Selecting from crystals that contain scandium by their maximum zone-centre phonon frequencies without LO shift

Calculations with PET-OMAD-S, carried out in UPET for one candidate after another, are used to find which of 12 crystals that contain scandium has a maximum zone-centre phonon frequency without LO shift of 434.4 cm⁻¹ within 20.0 cm⁻¹. Each candidate's mean atomic mass is known beforehand and appears in the table below.

| candidate | structure | mean atomic mass (u) |
|---|---|---|
| Sc2AlGaN4 | P2/m | 30.3 |
| Sc3TlC | Pm-3m | 70.3 |
| LaSc3InN5 | Imm2 | 45.9 |
| Sc3GaInN5 | Imm2 | 38.9 |
| RbScSe2 | R-3m | 72.1 |
| ScBN2 | Cm | 20.9 |
| Sc3GaPb | Pm-3m | 82.4 |
| ScTaB4 | Pmmm | 44.9 |
| LaSc2N3 | P-3m1 | 45.1 |
| MgScTaAs | Pmmn | 81.3 |
| Sc3C2I | P-3m1 | 47.6 |
| Sc3AlN4 | I4/mmm | 27.2 |

Among crystals that contain scandium, a higher mean atomic mass has mostly gone together with a lower maximum zone-centre phonon frequency without LO shift in earlier results, and the search makes use of this. The first candidate is RbScSe2, whose maximum zone-centre phonon frequency without LO shift comes out at 269.8 cm⁻¹. The result lies below the target. The next candidate therefore has a lower mean atomic mass, namely Sc3TlC at 70.3 u, and gives 437.3 cm⁻¹. That matches the target of 434.4 cm⁻¹ within the tolerance, so this is the crystal that was looked for.